This report tracks a search among 10 crystals that contain aluminium for a formation energy of -1.0024 eV/atom within 0.0400 eV/atom, using PET-OMat-S in UPET 0.3.1, one candidate per run. For each candidate, the mean nearest-neighbour distance from earlier calculations is listed below.

\begin{tabular}{lrr}
\hline
candidate & structure & mean nearest-neighbour distance (Å) \\
\hline
Al3Sb2As & P3m1 & 2.5963 \\
AlCu12Sn3 & P-6m2 & 2.6027 \\
AlGa6P4N3 & R3m & 2.1221 \\
YAlN2 & P-6m2 & 2.1615 \\
ScAl2GaN4 & P3m1 & 1.9466 \\
Al2NiCu & Imm2 & 2.5041 \\
Al2Co2Ag & R-3m & 2.5347 \\
Al3GaIn2N6 & Cm & 1.9528 \\
Al2CoNi & Pmma & 2.4754 \\
AlGa2Fe9 & I4/mmm & 2.4849 \\
\hline
\end{tabular}

In earlier results for crystals that contain aluminium, the formation energy is mostly higher where the mean nearest-neighbour distance is larger. This is used to pick candidates.

1. Run 1, Al2NiCu: -0.3220 eV/atom.
2. Too high. We move to a smaller mean nearest-neighbour distance and take Al3GaIn2N6 (1.9528 Å), which gives -0.7485 eV/atom.
3. Above target. The next candidate, ScAl2GaN4, has a smaller mean nearest-neighbour distance of 1.9466 Å and gives -1.2174 eV/atom.

With all three runs done, the search has not reached its target of -1.0024 eV/atom. The mean nearest-neighbour distance sought should fall between 1.9466 Å and 1.9528 Å, as the results and the search rule indicate, but the untried candidates all lie outside that range. The closest value, -1.2174 eV/atom, belongs to ScAl2GaN4.